This entry searches 12 crystals of space group P-6m2 for a density of 8.0 g/cm³, allowing a deviation of 0.3 g/cm³. Each candidate is calculated separately with LDA in SIESTA 5.4.2.

The following table gives the mean atomic mass of every candidate, which is available beforehand:

```
candidate  mean atomic mass (u)
MgCuO2                       30
HfNb3                       114
TaWSi2                      105
Pb6TeSe5                    147
WMoSe2S2                     84
NbPtMo2S8                    61
WMoN2                        77
ReWSe2S2                     99
GaBN2                        27
VInP2Br2                     65
MgGeTeSe                     76
TaNb2N3                      68
```

Among crystals of space group P-6m2, a higher mean atomic mass has generally gone together with a higher density in earlier results, and the search makes use of this. The first candidate is HfNb3, for which the density comes out as 10.4 g/cm³. A lower mean atomic mass is called for, as the last value was too high. For WMoSe2S2, with a mean atomic mass of 84 u, the calculation gives 7.6 g/cm³. As the result falls short of the target, the next candidate should have a higher mean atomic mass. ReWSe2S2, with 99 u, gives 8.9 g/cm³. The search ends without a match. From the results so far and the rule that guided the search, the wanted crystal should have a mean atomic mass between 84 u and 99 u. None of the untried candidates falls in that range. The closest result was that of WMoSe2S2, at 7.6 g/cm³.